## Tuning the mean nearest-neighbour distance of Ta2C (CdI2 type) by biaxial strain in the (0001) plane

The target is a mean nearest-neighbour distance of 2.184 Å for Ta2C (CdI2 type), within 0.001 Å. We calculate with PET-MAD-S 1.6 in UPET to locate the biaxial strain in the (0001) plane that gives it. Runs are available at -3.6, -2.4, -1.2 and 0 % and at no other setting.

The first run, at 0 %, gives 2.193 Å. The value so far is too high. Since stretching a crystal usually moves its atoms apart, the search moves to -1.2 %, which gives 2.184 Å. The value is close enough to the target, so the search concludes after two runs.